In this part we want to find which of 13 crystals of three elements has a minimum direct gap of 4.001 eV, within 0.200 eV. The minimum direct gap is calculated for one candidate at a time with G0W0@PBE in VASP. The geometries were relaxed first, using r2SCAN, and then kept fixed for these calculations. Here is the mean atomic mass of each candidate, which is known before the search starts.

<table>
<tr><th>candidate</th><th>mean atomic mass (u)</th></tr>
<tr><td>BiSbO3 (R-3)</td><td>75.7</td></tr>
<tr><td>BeTeO4 (I-4)</td><td>33.4</td></tr>
<tr><td>NaClO4 (F-43m)</td><td>20.4</td></tr>
<tr><td>ZrSiO4 (P4/nbm)</td><td>30.6</td></tr>
<tr><td>ZrTiO4 (P2_1)</td><td>33.8</td></tr>
<tr><td>MgZn3O4 (Cm)</td><td>35.6</td></tr>
<tr><td>Ga3InP4 (P3m1)</td><td>56.0</td></tr>
<tr><td>AlIn2P3 (I-4m2)</td><td>58.3</td></tr>
<tr><td>Ga3AlAs4 (P-43m)</td><td>67.0</td></tr>
<tr><td>AlGa2N3 (R3)</td><td>34.7</td></tr>
<tr><td>Al3SbAs2 (P3m1)</td><td>58.8</td></tr>
<tr><td>Al3SbAs2 (I-4m2)</td><td>58.8</td></tr>
<tr><td>Al2SbAs (P-4m2)</td><td>62.7</td></tr>
</table>

Earlier results for crystals of three elements show that those with a higher mean atomic mass mostly have a smaller minimum direct gap. We used this to guide which candidate to try. For MgZn3O4, our first candidate, we get a minimum direct gap of 2.725 eV. That falls short of the target. Moving to a lower mean atomic mass, we tried NaClO4 at 20.4 u, which gives 7.680 eV. Following a straight line through the last two points, the target should be at a mean atomic mass of roughly 31.7 u. ZrSiO4 (30.6 u) is the closest remaining candidate, and it gives 5.195 eV. A straight line through the last two results puts the target at a mean atomic mass of about 35.5 u. Of the candidates left, AlGa2N3 comes nearest (34.7 u), and it gives 3.956 eV. Since this is within the tolerance of the target, we can stop here.